The target is a minimum direct gap of 1.1 eV, within 0.1 eV. There are 9 crystals that contain selenium to choose from. Candidates are calculated one by one, using RPBE+D3 in GPAW 26.7.0. For each candidate, the volume per atom has already been calculated. The values are collected below.

| candidate | structure | volume per atom (Å³) |
|---|---|---|
| Bi2Te2Se | R3m | 33.1 |
| ZnSe | zinc blende | 22.8 |
| GaTlTeSe | R3m | 31.1 |
| Mg2SeS | P-4m2 | 24.2 |
| Ga2SeS | P-3m1 | 24.0 |
| Cd2SeS | P-4m2 | 27.1 |
| SnSe2 | P6_3mc | 27.1 |
| GaInTeSe | R3m | 30.7 |
| InSe | P-6m2 | 30.3 |

For crystals that contain selenium, earlier results link two properties. When the volume per atom is larger, the minimum direct gap is mostly smaller. The search follows this trend. Start with SnSe2. The calculation gives 0.8 eV. Too low. The next candidate needs a smaller volume per atom. That is Ga2SeS, at 24.0 Å³. Its result is 1.1 eV. The search ends here. This crystal is the one sought.